For TiCl4 (P2/c) I wanted the share of Cl replaced by Br at which the volume per atom reaches 27.47 Å³, within 0.20 Å³. I searched for it with PET-MAD-S 1.6+D3(BJ) calculations in UPET 0.3.1. The settings are limited to 0, 37.5, 50, 75 and 100 %, so any run has to use one of them.

The search began at 100 %, with a result of 29.55 Å³.

Starting from the extreme setting gave a result above the target, so there was only one direction left to go. I moved to 50 %, and the result was 27.37 Å³.

Since this lies within the tolerance, no further runs were needed. The search took two runs in total.

Interpolating between the runs, I estimate that exactly 27.47 Å³ would be reached at about 52.3 %.